The task is to determine the strain along [001] under uniaxial stress that brings the mean nearest-neighbour distance of SrZrTiPbO6 (Pmm2) to 2.0770 Å ± 0.0010 Å, by calculations with PBE in VASP 6.6.1. The accessible settings are limited to -3, -1.5, 0, +1.5 and +3 %.

The first run, at 0 %, gives 2.0683 Å. This is too low, and one run does not show which direction to take. A second run at +3 % gives 2.0576 Å. A linear estimate from the last two results puts the target near -2.4 %. The closest setting available, -3 %, gives 2.0772 Å. With the target at 2.0770 Å, the result falls within the tolerance. The search therefore stops.

The runs described above are listed below in the order in which they were made.

\begin{tabular}{lr}
\hline
strain (\%) & mean nearest-neighbour distance (Å) \\
\hline
0 & 2.0683 \\
3 & 2.0576 \\
-3 & 2.0772 \\
\hline
\end{tabular}